For SiC (P3m1), the thickness of a film with (11-20) faces is varied until the mean nearest-neighbour distance equals 1.7216 Å within 0.0030 Å. Each run is a PET-OMat-S calculation in UPET. Calculations can be carried out for 4.6, 6.2, 7.7 and 9.3 Å only, and at no other setting.

The search starts at 7.7 Å, which gives 1.7367 Å. This is above the target. One run does not show which direction to go, so a second run is made at 4.6 Å. It gives 1.6894 Å. Since the target falls between the values at 4.6 Å and 7.7 Å, 6.2 Å is chosen next. Result: 1.7199 Å. This satisfies the tolerance, so no further runs are needed. Total: three runs.